Goal: a mean nearest-neighbour distance of 2.68 Å ± 0.02 Å for BaF2 (fluorite), by varying the share of F replaced by Cl. Calculations: PET-OMAD-S, UPET 0.3.1. Runs are possible only at 0, 25, 62.5, 75 and 100 %.

Start at 100 %, which gives 3.14 Å. With the extreme setting the value is too high, which leaves settings on one side only. 75 % comes next and gives 3.06 Å. Right direction, not far enough, so 62.5 % is next: 2.97 Å. Drawing a straight line through the last two results gives roughly 22 %. The closest setting, 25 %, yields 2.83 Å. Going on in the same direction, the run at 0 % gives 2.67 Å. This lies within the tolerance. Done after five runs. By interpolation, exactly 2.68 Å corresponds to about 1.6 %.